At which pressure does the density of ZrWO5 (Pmm2) come to 6.8 g/cm³, within 0.1 g/cm³? Calculations with PET-MAD-S 1.6 in UPET are used to answer this. Only the settings 0, 5, 10 and 20 GPa were available for the runs.

A first run is made at 0 GPa and gives 6.3 g/cm³. So far the result is too low, and because pressure raises the density, the search moves to 5 GPa. There the calculation gives 6.6 g/cm³.

Linear estimation from the last two runs gives about 8.3 GPa. At 10 GPa, the closest setting available, the result is 6.9 g/cm³. This is within the tolerance, and the search ends after three runs.

The complete set of runs, in the order in which they were made, is given in the table below.

| pressure (GPa) | density (g/cm³) |
|---|---|
| 0 | 6.3 |
| 5 | 6.6 |
| 10 | 6.9 |